Our target is an electron affinity of 6.488 eV for MoO3 (single layer), with a tolerance of 0.010 eV. The setting we vary is the biaxial strain in its plane, and each run uses PBE in VASP. The available settings are -1.5, -0.75, 0, +0.75 and +1.5 %. Calculations at any other setting cannot be requested.

We start at 0 % and obtain 6.620 eV. This is above the target, and one run does not show which way to go, so a second run is made at +0.75 %. It gives 6.543 eV.

A straight line through the last two runs reaches the target at about +1.29 %. The nearest setting available is +1.5 %, which gives 6.484 eV. This meets the target within the tolerance, and the search is complete after three runs.